Finding the pressure at which YSc2InN4 (P4mm) reaches a target lattice parameter a

Finding the pressure at which the lattice parameter a of YSc2InN4 (P4mm) is 3.2983 Å, within 0.0020 Å, took several revPBE calculations in GPAW, which I describe below. I should add that I can only run the calculations at 0, 2.5, 5 and 7.5 GPa and at nothing in between.

At 0 GPa, the first calculation came out at 3.3131 Å.

The value so far was too high, and since pressure usually shortens the lattice parameters, the next setting had to lie on the side that corrects this. I chose 2.5 GPa, which gave 3.2984 Å.

Since this lies within the tolerance, the search was complete after two runs.